Screening crystals of space group P4/mmm that contain molybdenum by density

The task: find, among 9 crystals of space group P4/mmm that contain molybdenum, a crystal whose density equals 10.043 g/cm³ to within 0.100 g/cm³. WC calculations in GPAW 26.7.0 handle one candidate at a time. Each candidate comes with a known mean atomic mass, listed below.

| candidate | mean atomic mass (u) |
|---|---|
| TiRu2Mo | 86.5 |
| Al2Mo | 50.0 |
| NbMoGe4 | 79.9 |
| NbMoC2 | 53.2 |
| TaMoC2 | 75.2 |
| WMoGe4 | 95.1 |
| Co2RuMo | 78.7 |
| ZrMoC2 | 52.8 |
| TiMoGe4 | 72.4 |

For crystals of space group P4/mmm that contain molybdenum, earlier results link a higher mean atomic mass mostly to a higher density. We pick candidates with this in mind. A first calculation for TiMoGe4 yields 7.863 g/cm³. The value lies below the target, so the next candidate has a higher mean atomic mass: TiRu2Mo at 86.5 u, giving 10.017 g/cm³. That matches the target 10.043 g/cm³ within the tolerance, and the search stops at this crystal after two runs.